Using PET-OMat-S in UPET 0.3.1, I searched for the share of Mo replaced by W at which CoIrMo6 (Pm-3) has a formation energy of 0.0068 eV/atom, with a tolerance of 0.0050 eV/atom. Because the available runs cover just 0, 33.3, 50, 83.3 and 100 %, the question can only be answered to the resolution of these settings.

At 83.3 %, the first calculation gives 0.0638 eV/atom. The value is above the target, but with only one result the direction is unclear, so I tried 100 % next, which gives 0.0843 eV/atom. A linear estimate from the last two runs puts the target at roughly 37 %, so the next run was at 33.3 %, the closest setting available. It gives 0.0067 eV/atom. As this falls within the tolerance, no further runs were needed.